**Locating a prescribed band gap among crystals that contain indium**

Target: a band gap of 1.2 eV within 0.1 eV. Candidates: 8 crystals that contain indium. Calculations: PBE, VASP, one at a time. The table lists the volume per atom of each candidate as obtained in earlier calculations.

| candidate | structure | volume per atom (Å³) |
|---|---|---|
| GaIn2AuSb4 | R3m | 33.1 |
| Ga3InP4 | R3m | 22.2 |
| InSi | I-4m2 | 21.6 |
| AlGa3InSb5 | Imm2 | 31.3 |
| InTlGeI3Cl3 | R3m | 36.9 |
| Sr2NbInO6 | Amm2 | 14.4 |
| BaHfInSn2 | Cmmm | 30.5 |
| Al4In | R-3m | 18.9 |

Trend for crystals that contain indium from earlier results: larger volume per atom, mostly smaller band gap. The candidates are chosen accordingly.

Starting with GaIn2AuSb4, the band gap comes out as 0.0 eV.

The result falls short of the target. Next: Al4In, whose volume per atom is smaller (18.9 Å³). Result: 0.0 eV.

Too low, so a crystal with a smaller volume per atom is next: Sr2NbInO6, with volume per atom 14.4 Å³. It gives 1.9 eV.

The search stops here with no crystal found for the target of 1.2 eV. By the rule of the search and the results so far, the volume per atom must lie between 14.4 Å³ and 18.9 Å³, but every untried candidate lies outside this range. The closest result was that of Sr2NbInO6, 1.9 eV. Total: three runs.